# Choice of biaxial strain in the (001) plane for a target strain normal to the plane in ZrSi2O6 (C222)

The question is which biaxial strain in the (001) plane gives ZrSi2O6 (C222) a strain normal to the plane of 2.41 %, allowing a deviation of 0.30 %. I answer it with VASP, at the LDA level. Calculations can be done at -2.4, -1.2, +1.2 and +2.4 % and at no other settings.

At -2.4 % the result is 3.08 %. Because a crystal that is stretched in a plane usually gets thinner across it, a value that is too high tells me which side to search. I choose -1.2 % and obtain 1.56 %. The target of 2.41 % lies between the results for -2.4 % and -1.2 %, which are neighbouring settings, but neither result is within the tolerance. The closest is -2.4 %, with 3.08 %. A straight line between the two results reaches the target at about -1.9 %.